Which of 11 crystals with the cubic perovskite structure that contain oxygen has a longitudinal speed of sound of 7.059 km/s, to within 0.060 km/s? We calculate the longitudinal speed of sound for one candidate at a time, using SevenNet-l3i5 in SevenNet 0.13.0. Earlier calculations provide the following values of the mean nearest-neighbour distance for the candidates.

```
candidate  mean nearest-neighbour distance (Å)
BaZrO3                                    2.30
SrNbO3                                    2.21
NbPbO3                                    2.23
BaSnO3                                    2.27
BaPbO3                                    2.36
InCoO3                                    2.01
BaGeO3                                    2.16
ZrGeO3                                    2.24
BaSiO3                                    2.08
BaRuO3                                    2.20
BaTiO3                                    2.18
```

Earlier results for crystals with the cubic perovskite structure that contain oxygen show that those with a larger mean nearest-neighbour distance mostly have a lower longitudinal speed of sound. We use this to guide our choice.

1. Our first calculation is for BaSnO3, and it gives 6.144 km/s.
2. That is too low, so we pick a crystal with a smaller mean nearest-neighbour distance: BaTiO3, whose mean nearest-neighbour distance is 2.18 Å. It gives 7.053 km/s.

That is close enough to the target of 7.059 km/s, so the search ends with this crystal.